The question in this part is which of 12 films with (100) faces that contain selenium has a surface energy of 0.19 J/m², within 0.02 J/m², where the surface energy is calculated for one candidate at a time with PET-MAD-S 1.6 in UPET 0.3.1. Earlier calculations provide the mean nearest-neighbour distance of all the candidates, and these values are collected in the following table.

```
candidate         crystal structure    film  mean nearest-neighbour distance (Å)
Zn5Se4S(100)                  I-4m2   7.9 Å                               2.3666
ZnHg2Te2Se(100)                Imm2   4.4 Å                               2.5865
Ga2SeS2(100)                   Imm2   7.5 Å                               2.2411
MgCuSe2(100)                 Pmn2_1   8.0 Å                               2.3845
PtGeSe(100)                  Pca2_1   9.0 Å                               2.4221
Mg2Zn2HgSe5(100)              I-4m2   8.3 Å                               2.4702
CdCu2GeSe4(100)               I-42m   8.6 Å                               2.3548
Sn2SeS(100)                  Pmn2_1   4.1 Å                               2.6306
Pb5Te2Se3(100)                 C2/m  12.7 Å                               2.9155
Cd4PbSe5(100)                  Imm2   8.9 Å                               2.6467
Ag2SnSeS2(100)               Cmc2_1  12.2 Å                               2.4400
Cd3Se2S(100)                   Imm2   8.6 Å                               2.5336
```

Among films with (100) faces that contain selenium, previous results suggest that when the mean nearest-neighbour distance is larger, the surface energy is mostly lower, so this relation was used to select candidates.

1. I started with Ga2SeS2(100), and its surface energy comes out as 0.39 J/m².
2. This is too high, so the next candidate should have a larger mean nearest-neighbour distance: Zn5Se4S(100), with a mean nearest-neighbour distance of 2.3666 Å, which gives 0.45 J/m².
3. The value for Zn5Se4S(100) moved away from the target instead of toward it, so the mean nearest-neighbour distance is not the whole story, and further candidates were tried. Because the last result is too high, ZnHg2Te2Se(100) was taken next, as its mean nearest-neighbour distance of 2.5865 Å is larger, and the calculation gives 0.20 J/m².

That is within the tolerance, which identifies this crystal as the one being searched for.